**Finding the pressure at which InSb3Se2O4 (Amm2) reaches a target lattice parameter a**

Which pressure gives InSb3Se2O4 (Amm2) a lattice parameter a of 5.187 Å? We accept results within 0.008 Å. The calculations use VASP with PBEsol. The choice is limited to 0, 4, 8 and 16 GPa. A run at a setting in between is not possible.

We begin with 16 GPa and obtain 5.069 Å. The last run gives a value that is too low. The next setting follows from the fact that pressure usually shortens the lattice parameters. It is 8 GPa, and it gives 5.144 Å. By a straight line through the last two runs, the target lies near 3.4 GPa. The nearest setting is 4 GPa. It yields 5.187 Å. It is within the tolerance. So three runs were enough to reach the target.